Which share of Ge replaced by Ti gives Ge2N2O (Cmc2_1) a static permittivity of 7.64, within 0.20? To find out, we calculate the static permittivity with PBEsol in VASP 6.6.1 at several settings. The choice is restricted to 0, 25, 50, 75 and 100 %, since these are the only settings at which a run can be made.

The first run, at 75 %, gives 10.74. We are above the target, and one run cannot show the way. A second run, at 25 %, gives 8.42. Drawing a straight line through the last two results, we expect the target at roughly 8 %. We run at 0 %, the closest available setting, and obtain 7.58. This result lies within the tolerance, which completes the search.

To keep track of the procedure, the table below shows every run in turn, from the first to the last.

| share replaced (%) | static relative permittivity |
|---|---|
| 75 | 10.74 |
| 25 | 8.42 |
| 0 | 7.58 |